## Selecting from crystals that contain zinc by effective electron mass

r2SCAN calculations in the unnamed plane-wave code, one candidate at a time, are used to find which of 8 crystals that contain zinc reaches an effective electron mass of 0.34 mₑ within 0.01 mₑ. Before these calculations, each structure was relaxed with PBE.

Earlier calculations give the minimum direct gap of each candidate:

```
candidate          minimum direct gap (eV)
Zn2Ga2CdO6 (R3m)                       0.7
Zn3CdHgSe5 (Imm2)                      0.8
ZnSiO3 (Cm)                            1.3
MgZnSiGeO6 (R3)                        4.1
MgZnCdO3 (P3m1)                        1.6
MgZn4CdO6 (Cm)                         1.2
HfZn2SnO6 (R3)                         3.1
Li2ZnSeO (P4/mmm)                      0.9
```

Earlier results show that crystals that contain zinc with a larger minimum direct gap mostly have a larger effective electron mass. The selection follows this trend.

Zn3CdHgSe5 is tried first, with an effective electron mass of 0.08 mₑ.

Too low. A larger minimum direct gap is needed, so HfZn2SnO6 (minimum direct gap 3.1 eV) is calculated, giving 0.30 mₑ.

The value is too low. MgZnSiGeO6, with a larger minimum direct gap (4.1 eV), gives 0.34 mₑ.

This crystal fulfils the requirement, and the search is complete after three runs.